I want the share of Si replaced by Ge at which the lattice parameter a of ZrTiPd2Si4 (Pm) reaches 4.859 Å, within 0.003 Å. I calculate it with r2SCAN in VASP 6.6.1. The available settings are 0, 6.25, 12.5 and 25 %, and nothing in between.

At 0 % the result is 4.846 Å. I started at one end of the available settings and the value was too low. Every remaining setting lies on one side. With 12.5 % the value is 4.872 Å. Drawing a straight line through the last two results, I expect the target at about 6.2 %. At 6.25 %, the nearest setting, the result is 4.860 Å. That meets the target of 4.859 Å, and I end the search.